Among 11 films with (100) faces, we look for one with an ionisation energy of 5.6 eV, to within 0.1 eV. Candidates are calculated one after another with r2SCAN in GPAW 26.7.0. The crystal structures had been relaxed with PBE beforehand. Previous calculations provide the band gap of all candidates. They are collected in the following table.

```
candidate         crystal structure              film  band gap (eV)
Ga5AsP4(100)                   Imm2             3.9 Å            2.2
Pb6SeS5(100)                   C2/m            19.2 Å            0.4
SiGe(100)                      Pnma  13.1 Å, H-capped            0.8
In3AsP2(100)                  I-4m2             8.5 Å            1.3
GaAlAs2(100)                 Pmn2_1             8.1 Å            1.9
Al3Ga2As3P2(100)               Imm2             8.0 Å            1.5
CsAlBr4(100)                   Pnma            12.6 Å            5.1
Ga2O3(100)                     C2/m            18.2 Å            2.6
Ga2BAs3(100)                   Imm2             7.6 Å            0.8
HfGeO4(100)                    Cmmm            13.1 Å            1.5
AlGa2P2N(100)                  Imm2             7.3 Å            0.8
```

The choice is guided by earlier results for films with (100) faces: in these, a larger band gap mostly comes with a higher ionisation energy.

The search begins with SiGe(100), which gives 4.5 eV.

Too low, so a larger band gap is chosen: GaAlAs2(100), at 1.9 eV. Result: 5.7 eV.

This is the crystal that was looked for. The search took two runs.